# Looking for the pressure that gives Li2AgSn (F-43m) the wanted Fermi velocity

This search looks for the pressure that brings the Fermi velocity of Li2AgSn (F-43m) to 10.441 ×10⁵ m/s (tolerance 0.100 ×10⁵ m/s). Calculations use PBEsol in GPAW. The available settings are limited to 0, 5, 10 and 20 GPa, and the answer must be sought among these.

The first run, at 0 GPa, gives 10.207 ×10⁵ m/s. Since the first run already used an extreme setting and its value was too low, the search can only move one way. 10 GPa is next and gives 11.035 ×10⁵ m/s. From a straight line through the two latest results, the target should be near 2.8 GPa. At 5 GPa, the closest option, the result is 10.710 ×10⁵ m/s. No setting hits the target. 0 GPa and 5 GPa are neighbours and their results bracket 10.441 ×10⁵ m/s, yet both miss the tolerance. Best of the two is 0 GPa with 10.207 ×10⁵ m/s. Interpolating linearly, the target would be reached at about 2.3 GPa.